We set out to find which biaxial strain in the (010) plane gives ZrTi3O8 (C222) a volume per atom of 12.358 Å³, within 0.020 Å³, by calculating with PET-OMat-S in UPET. Any answer has to come from a short list, since runs are available at -1.5, 0, +1.5 and +3 % and nowhere in between.

The opening run is made at 0 % and returns 12.437 Å³. Because stretching a crystal usually gives it more volume, a value that is too high points towards −1.5 %. Running that setting yields 12.350 Å³. Close enough to the target of 12.358 Å³, that result ends the search. An interpolation between the runs places the exact value of 12.358 Å³ at about −1.36 %.